For CaZnO2 (P-4m2), the task is to find the biaxial strain in the (001) plane at which the band gap comes to 1.55 eV, give or take 0.02 eV. The runs were done with PBE in CP2K. The crystal structures themselves had been relaxed beforehand with a different method, PBEsol. Since the calculations can only be done at -1.5, -0.75, 0, +0.75 and +1.5 %, the question really comes down to which of these settings gets closest.

The first run, at +1.5 %, gives 1.07 eV. Starting at an extreme setting has a useful consequence here: the value was too low, so every remaining candidate lies on the same side. The next run used 0 % and returned 1.36 eV.

From the last two runs, a linear estimate gives about −0.98 %. Taking the nearest available setting, −0.75 %, the result is 1.49 eV. The direction was right and the step too small, so the next run goes further, to −1.5 %, with the result 1.60 eV. No setting hits the target. The results for −1.5 % and −0.75 %, which are neighbours in the range, bracket 1.55 eV, but neither is within the tolerance. The closer of the two is −1.5 %, at 1.60 eV. A straight line between them reaches 1.55 eV at about −1.16 %.